Search over biaxial strain in the (100) plane for a chosen density of Sr2CaTi2O7 (I4mm)

This section looks for the biaxial strain in the (100) plane that gives Sr2CaTi2O7 (I4mm) a density of 4.52 g/cm³, within 0.01 g/cm³. All runs use rigid-ion Morse in LAMMPS 22 Jul 2025. Calculations are available only at 0, +0.75, +1.5 and +2.25 %.

The first run is at 0 %. It gives 4.60 g/cm³.

A result that is too high calls for a change of setting. The change is chosen because stretching a crystal usually lowers its density. +1.5 % is taken next. It yields 4.52 g/cm³. This is within the tolerance. The search ends here.